# A target band gap among crystals that contain zinc

Question: which of 11 crystals that contain zinc has a band gap of 0.464 eV, within 0.060 eV? The band gap is calculated with WC in FLEUR, one candidate at a time. Before these calculations, the crystal structures had been relaxed with r2SCAN. The mean atomic mass of each candidate is already known:

| candidate | structure | mean atomic mass (u) |
|---|---|---|
| Sr2ZnAs2 | I4/mmm | 78.09 |
| MgZnSe2 | P-4m2 | 61.91 |
| ZnSe | rock salt | 72.18 |
| ZnAu3 | Cmmm | 164.07 |
| Sr2ZnN2 | I4/mmm | 53.73 |
| MgZn2O3 | P6_3mc | 33.84 |
| ZnPb3S4 | Pm-3m | 101.90 |
| Zn2GaIn3O8 | R-3m | 48.07 |
| Zn2Ge2AsP3 | C2 | 55.48 |
| Zn2TeS | R3m | 72.60 |
| Sr2ZnP2 | I4/mmm | 60.51 |

Among crystals that contain zinc, those whose mean atomic mass is higher have mostly shown a smaller band gap in earlier results. The search uses this as a guide.

Starting with Zn2Ge2AsP3, the calculated band gap is 0.955 eV. To come down, the next choice is Sr2ZnAs2, whose mean atomic mass of 78.09 u is higher. It gives 0.334 eV. A straight line through the last two results puts the target at a mean atomic mass of about 73.36 u. Of those left, Zn2TeS comes nearest (72.60 u) and gives 0.228 eV. Zn2TeS breaks the rule of thumb and moves away from the target. Since mean atomic mass is not all that counts, the search goes on. To go up, the next choice is Sr2ZnP2, whose mean atomic mass of 60.51 u is lower. It gives 0.444 eV. With this result the search has found its crystal, after four runs.